Looking through crystals that contain cadmium for the right bulk modulus

Among 12 crystals that contain cadmium, I'm looking for one whose bulk modulus comes to 104.7 GPa, within 3.0 GPa. Method: MACE-MPA-0 in MACE, one candidate per run.

Earlier calculations give the mean nearest-neighbour distance of every candidate, listed below.

```
candidate,structure,mean nearest-neighbour distance (Å)
CdHg4S5,I-4m2,2.592
ZnCdNiO3,Imm2,2.041
Mg2ZnCd3Te2Se4,Cm,2.628
Mg3Cd4O7,R3m,2.094
Cd2GeSnAsP3,Pc,2.465
ZnCdSnO4,Imma,2.086
Mn3CdSe4,P3m1,2.596
ZnCd2CuO4,P3m1,2.068
ZnCdTe2,I-42d,2.738
Mg2CdAsP,P-4m2,2.688
Cd6SeS5,P3m1,2.586
CdAu2Ru2Ge,P-6m2,2.664
```

Among crystals that contain cadmium, a larger mean nearest-neighbour distance has mostly gone with a lower bulk modulus in earlier results, so the search uses that as a guide.

The first run is for Mn3CdSe4: 42.1 GPa.

Too low. Going to a smaller mean nearest-neighbour distance, I picked Mg3Cd4O7 (2.094 Å), which gives 90.8 GPa.

That's too low, so next is a crystal with a smaller mean nearest-neighbour distance: ZnCd2CuO4, at 2.068 Å. It gives 104.9 GPa.

That is the one. Finished after three runs.